Among 9 crystals of space group P-42m, we looked for one with a bulk modulus of 173.77 GPa, within 2.00 GPa. The bulk modulus was calculated with PET-OMat-S in UPET, candidate by candidate. Earlier calculations gave the mean nearest-neighbour distance of each candidate. The table lists them.

| candidate | mean nearest-neighbour distance (Å) |
|---|---|
| In4Sb2AsP | 2.70 |
| Ga2NiTe4 | 2.56 |
| ZnIn2S4 | 2.41 |
| Cu2AuAsSe4 | 2.45 |
| Al4As2PN | 2.17 |
| Al4Sb2AsP | 2.51 |
| Si14SnPb | 2.42 |
| Al5Ga2InN8 | 1.93 |
| Ga4Sb2AsP | 2.51 |

The choice followed earlier results for crystals of space group P-42m. In these, the bulk modulus was mostly lower where the mean nearest-neighbour distance was larger.

We started with Ga2NiTe4. It gave 30.63 GPa.

This was too low. We picked Al5Ga2InN8, with a smaller mean nearest-neighbour distance of 1.93 Å. The result was 175.10 GPa.

The crystal matched the target. We stopped here.